To find a crystal with a shear modulus of 99 GPa (within 3 GPa) among 11 crystals that contain cobalt, I ran PET-OMat-S calculations in UPET, one candidate after another. The candidates' volumes per atom, from calculations done earlier, are set out in this table:

| candidate | structure | volume per atom (Å³) |
|---|---|---|
| AlFeCoNi | P4mm | 11.8 |
| MnCr2CoB2 | Cm | 9.0 |
| In3CoCu | P3m1 | 18.7 |
| Co4OsN4 | P-43m | 10.2 |
| Y2AlGaCo8 | Cmmm | 14.3 |
| Co4Ir | C2/m | 11.7 |
| Co5Ru3 | P-6m2 | 12.2 |
| TaAlCoRu | Pmmm | 14.1 |
| MnCoNi3Pd3 | P-4m2 | 12.9 |
| TiAlCoPt | P4mm | 14.1 |
| Co3PtSi2Sn2 | Pm | 15.4 |

I chose candidates with one trend in mind: in earlier results for crystals that contain cobalt, those with a larger volume per atom tend to have a lower shear modulus. The search began with MnCoNi3Pd3, giving 69 GPa. Too low, so I moved to a crystal with a smaller volume per atom, namely Co4Ir (11.7 Å³), which gave 100 GPa. This crystal fits the target, so no further candidates needed checking.